I am searching for the biaxial strain in the (100) plane that brings the mean nearest-neighbour distance of MnCu2SnS4 (I-42m) to 2.3486 Å, within 0.0008 Å. Each run is a PET-OMat-S calculation in UPET. Runs are possible at -1.5, -0.75, 0, +0.75 and +1.5 % and at no other setting.

First setting tried: +1.5 %. Result: 2.3516 Å. The current value is too high, and stretching a crystal usually moves its atoms apart. That points me to 0 %, which came out at 2.3455 Å.

The last two runs, joined by a straight line, point to about +0.76 %. The closest I can take is +0.75 %, which gives 2.3484 Å. Good enough: the result is within tolerance, and I made three runs in total.